**Screening crystals that contain aluminium for a target band gap**

We searched among 11 crystals that contain aluminium for one with a band gap of 8.018 eV, within 0.300 eV, calculating the band gap with GLLB-SC in GPAW 26.7.0 for one candidate at a time. Structural relaxation had been carried out separately with PBEsol before the properties were computed.

Each candidate's mean atomic mass was known beforehand and is given in the table below.

| candidate | mean atomic mass (u) |
|---|---|
| CaZrAl2O6 (R32) | 28 |
| Sc2Al2GaInN6 (C2) | 34 |
| YAl3N4 (C2/m) | 28 |
| Al2O3 (C2/m) | 20 |
| Al7InN8 (Cm) | 26 |
| Al3GaSb4 (P-43m) | 80 |
| Al8Sb4AsP3 (R3m) | 54 |
| Al2SbP (P-4m2) | 52 |
| Al3InP4 (Pm) | 40 |
| Al2O3 (Cmc2_1) | 20 |
| SrZrAl2O6 (P4/mmm) | 33 |

The choice of candidates was guided by earlier results for crystals that contain aluminium, in which a higher mean atomic mass mostly goes together with a smaller band gap.

The first candidate, Al7InN8, gives a band gap of 4.322 eV. As the value lies below the target, the search continued with Al2O3 (C2/m), which has a lower mean atomic mass of 20 u and gives 8.030 eV. This candidate is accordingly the crystal in question, which brought the search to an end.